**Finding a volume per atom match among crystals of four elements**

This search looks for a crystal among 8 crystals of four elements whose volume per atom comes to 27.41 Å³, to within 0.60 Å³. Each is calculated in turn with PET-OMat-S in UPET. Known mean atomic mass for each candidate:

```
candidate           mean atomic mass (u)
Sc4AlIn2N7 (Imm2)                     38
TiNi2PdSi4 (Pm)                       48
Sr2AgAuSb2 (P-6m2)                   121
Pb8Te3Se4S (P3m1)                    149
Ni3Pd3Si2Ge (P-6)                     69
ScAuSeS (R3m)                         88
Sr2ZnPdSi6 (Cm)                       52
MgBeCd2S4 (P3m1)                      48
```

Among crystals of four elements, earlier results link a higher mean atomic mass to a larger volume per atom in most cases. The search uses this to pick the next candidate.

The first crystal calculated is Sr2ZnPdSi6, with a volume per atom of 19.23 Å³. Result too low. Next candidate ScAuSeS, mean atomic mass 88 u, higher than before. Result 20.70 Å³. The result is below target, so Sr2AgAuSb2, with a higher mean atomic mass of 121 u, is next. It gives 29.07 Å³. After three runs, the search stops here. The trend in the results and the search rule place the wanted mean atomic mass between 88 u and 121 u, and no untried crystal has a value there. The nearest was Sr2AgAuSb2's, at 29.07 Å³.